Target: an in-plane stress of 0.85 GPa for SiPb5C2 (P3m1), within 0.20 GPa, to be reached by adjusting the biaxial strain in the (0001) plane. Runs use r2SCAN in the unnamed code. Runs are possible only at -1.5, -0.75, +0.75 and +1.5 %.

A first calculation at -0.75 % yields -1.03 GPa. Current result too low, and more stretching needs more tensile stress, so the search moves to +1.5 %. Result: 1.86 GPa. By a straight line through the last two points, the target lies at about +0.71 %. The run at +0.75 %, the closest setting available, gives 0.88 GPa. Close enough to 0.85 GPa, and the search stops here.